Target: a density of 6.43 g/cm³ within 0.40 g/cm³, among 13 crystals of space group P4/mmm. Each candidate was calculated individually with PBE using the unnamed code. Known values of the mean atomic mass for the candidates are as follows.

```
candidate  mean atomic mass (u)
B3As5                     50.88
Zn2S                      54.27
ScBiTe3S                 111.47
HgTe                     164.09
RhO                       59.45
WBO4                      43.11
Rb2Ir                    121.05
TaBiO                    135.31
PdSn2Se5                  92.34
Ti3MoSi8                  38.69
B6C                       10.98
WC                        97.93
AlGa5N6                   38.30
```

Among crystals of space group P4/mmm, a higher mean atomic mass has mostly gone with a higher density in earlier results, and the selection was made accordingly.

The first candidate is RhO, with a density of 9.39 g/cm³.

This is above the target, so a crystal with a lower mean atomic mass was chosen next: B6C, whose mean atomic mass is 10.98 u. It gives 2.63 g/cm³.

Linear estimate: a mean atomic mass of about 38.23 u. Nearest remaining candidate: AlGa5N6, with 38.30 u. Result: 6.69 g/cm³.

With this result within the tolerance, the search is complete. It required three runs.